**Si4GeSn3 (P3m1): in-plane stress controlled by biaxial strain in the (0001) plane**

The target is an in-plane stress of -1.33 GPa for Si4GeSn3 (P3m1), to within 0.20 GPa. The setting varied is biaxial strain in the (0001) plane, and each run uses GFN1-xTB in tblite 0.8.0. The data cover the settings -1.6, -0.8, +0.8 and +1.6 % and no others.

The search begins at +0.8 %, with a result of 0.87 GPa. So far the result is too high, and more stretching needs more tensile stress. The search therefore moves to -0.8 %, which gives -0.87 GPa.

A further step in the same direction, to -1.6 %, returns -1.77 GPa. The target of -1.33 GPa lies between the results for the neighbouring settings -1.6 % and -0.8 %, but neither result is within the tolerance. The closest is -1.6 %, with -1.77 GPa. A straight line between the two results reaches the target at about -1.21 %.